We want to know the strain along [111] under uniaxial stress at which AlNi (CsCl type) has a transverse strain of −0.392 %, to within 0.040 %. The runs below were done with PW91 in GPAW. Keep in mind that runs exist for -2, -1, +1 and +2 % only.

Starting at −2 %, we obtain 0.421 %. At this point the result is too high. It is known that a crystal that is stretched in one direction usually shrinks across it. The search therefore continues with −1 %, and the value becomes 0.208 %. From a linear estimate based on the last two runs, the target should lie at about +1.8 %. Running at +2 %, the closest available setting, gives −0.407 %. The result lies within the tolerance, and no further runs are needed.